Among 12 crystals that contain arsenic, we seek a crystal whose longitudinal speed of sound equals 4.552 km/s to within 0.080 km/s. Candidates are calculated one after the other with PBEsol, using the unnamed plane-wave code. Known values of the mean atomic mass for the candidates are as follows.

```
candidate     structure  mean atomic mass (u)
In3AsP2              Cc                  80.2
Al2BSb2As            Cm                  63.9
Al2Ga2SbAs2P         P2                  62.0
Al3Ga3As4P2          P1                  54.3
MgCdSi2As4          I-4                  61.6
Sc2AsS             R-3m                  49.2
Ca3Ag3AsP2        P-62m                  64.5
Al3GaAs2P2           Pm                  45.3
CdSnAsP             R3m                  84.3
GaInAs2             R3m                  83.6
Al4CdAs4Te          R3m                  64.8
Ru3OsAs8           C2/m                  91.1
```

Among crystals that contain arsenic, a higher mean atomic mass has mostly gone with a lower longitudinal speed of sound in earlier results, and the choice is made accordingly.

The search begins with MgCdSi2As4. Its longitudinal speed of sound is 4.895 km/s. Being above the target, the result points to a crystal with a higher mean atomic mass. For Al4CdAs4Te, with 64.8 u, the calculation gives 4.932 km/s. The rule of thumb fails for Al4CdAs4Te, whose result moved away from the target. Factors other than the mean atomic mass evidently contribute, and further candidates are examined. Since the value is too high, the search moves to a higher mean atomic mass and takes In3AsP2 (80.2 u), which yields 4.516 km/s. The crystal thus meets the target of 4.552 km/s, and no further candidate is examined.